Screening crystals that contain indium for a target longitudinal speed of sound

Among 14 crystals that contain indium, I look for one whose longitudinal speed of sound is 5.33 km/s within 0.20 km/s. Each candidate gets its own PBEsol calculation in the unnamed plane-wave code.

Earlier calculations provide the mean nearest-neighbour distance for all candidates, as follows.

```
candidate           mean nearest-neighbour distance (Å)
YScIn2N4 (R-3m)                                  2.3165
GaIn2N3 (P3m1)                                   2.0450
Al2InN3 (Cmc2_1)                                 1.9243
InAlSb2 (R3m)                                    2.7027
In6Sb2AsP3 (P3m1)                                2.6070
ZnIn2S4 (spinel)                                 2.4314
GaInP2 (P3m1)                                    2.4059
Mg2InCuS4 (I-42m)                                2.3565
AlGaIn2Sb4 (P-4m2)                               2.7083
Sc3Al2InN6 (Cm)                                  2.1383
GaInO3 (P6_3/mmc)                                1.9906
Sc2GaIn2N5 (C2/m)                                2.1964
In5AsP4 (I-4)                                    2.5537
YSc3InN5 (Imm2)                                  2.2515
```

For crystals that contain indium, earlier results link a larger mean nearest-neighbour distance to a lower value of longitudinal speed of sound in most cases. I pick candidates with this in mind.

1. My first run is for YSc3InN5, and the result is 8.08 km/s.
2. Too high, so I move to a larger mean nearest-neighbour distance and pick InAlSb2 (2.7027 Å). The result is 4.00 km/s.
3. A straight line through the last two results puts the target at a mean nearest-neighbour distance of about 2.5556 Å. Of the candidates left, In5AsP4 comes nearest, with 2.5537 Å, and it gives 4.63 km/s.
4. Linear estimate from the last two runs: a mean nearest-neighbour distance of about 2.3881 Å. Of those left, GaInP2 (2.4059 Å) is nearest and gives 5.27 km/s.

This is the crystal I was looking for, so the search ends here.